At which biaxial strain in the (110) plane does NbW (I4_1/amd) have a mean nearest-neighbour distance of 2.7139 Å? A deviation of up to 0.0040 Å is accepted. The search uses PBE calculations run in CP2K. The set of accessible settings is limited to -3, -2, -1 and 0 %.

The first setting is 0 %. It yields 2.7986 Å. The current value is too high. It is known that stretching a crystal usually moves its atoms apart. The next setting is chosen on that basis. The run uses −2 %. It gives 2.7426 Å. A linear estimate from the last two runs gives about −3.0 %. The closest setting available is −3 %. The run there gives 2.7146 Å. This lies within the tolerance. The search ends after three runs.